Search over biaxial strain in the (0001) plane for a wanted volume per atom of MgGeN2 (P3m1)

This workflow looks for the biaxial strain in the (0001) plane that brings the volume per atom of MgGeN2 (P3m1) to 11.79 Å³, allowing a deviation of 0.02 Å³, and answers the question with PET-MAD-S 1.6 calculations in UPET. The available settings are -0.8, 0, +0.8 and +1.6 %, and runs at any other setting are not possible.

The initial run is made at +1.6 % and returns 12.27 Å³. The value obtained so far is too high. Because stretching a crystal usually gives it more volume, the search moves to 0 %, which gives 11.96 Å³. The linear estimate from the last two runs is about -0.88 %. Taking the nearest available setting, -0.8 %, the calculation gives 11.80 Å³. The value is close enough to the target, and the workflow ends the search at this point.

Each run mentioned above appears in the table below, listed in the order of execution.

```
strain (%)  volume per atom (Å³)
1.6                        12.27
0                          11.96
-0.8                       11.80
```